Out of 9 crystals that contain zinc, we want one whose heat capacity at 300 K comes to 23.05 J/(K·mol of atoms), with a tolerance of 0.20 J/(K·mol of atoms). The heat capacity at 300 K is computed with PBEsol in Quantum ESPRESSO 7.5, one candidate after another.

Earlier calculations give the volume per atom for each of the candidates, as listed below.

```json
[
  {"candidate": "Zn3CdTe4", "structure": "P-43m", "volume per atom (Å³)": 29.5},
  {"candidate": "LiZnSb", "structure": "half-Heusler", "volume per atom (Å³)": 20.7},
  {"candidate": "LiZnP", "structure": "half-Heusler", "volume per atom (Å³)": 15.2},
  {"candidate": "ZnSiO3", "structure": "R-3", "volume per atom (Å³)": 9.0},
  {"candidate": "LiZnAs", "structure": "half-Heusler", "volume per atom (Å³)": 17.0},
  {"candidate": "KZnAs", "structure": "P6_3/mmc", "volume per atom (Å³)": 25.7},
  {"candidate": "LiZnN", "structure": "half-Heusler", "volume per atom (Å³)": 9.5},
  {"candidate": "ZnBeS2", "structure": "P3m1", "volume per atom (Å³)": 16.7},
  {"candidate": "SrZnAsF", "structure": "P4/nmm", "volume per atom (Å³)": 18.6}
]
```

Within crystals that contain zinc, earlier results link the two properties. Crystals with a larger volume per atom mostly have a higher heat capacity at 300 K, and we pick the next candidate with this in mind.

The search begins with LiZnSb. Its heat capacity at 300 K is 23.59 J/(K·mol of atoms). That is too high, so we move to a crystal with a smaller volume per atom: SrZnAsF, at 18.6 Å³. It gives 24.00 J/(K·mol of atoms). The result for SrZnAsF breaks the rule of thumb, a reminder that the volume per atom is not the only factor. The search continues. We are above the target. The next crystal, ZnBeS2, has a smaller volume per atom (16.7 Å³) and gives 20.72 J/(K·mol of atoms). From a straight line through the last two results, the target should sit at a volume per atom of about 18.0 Å³. LiZnAs, with 17.0 Å³, is the nearest remaining candidate and gives 23.06 J/(K·mol of atoms). That matches the target within the tolerance, and the search ends with this crystal.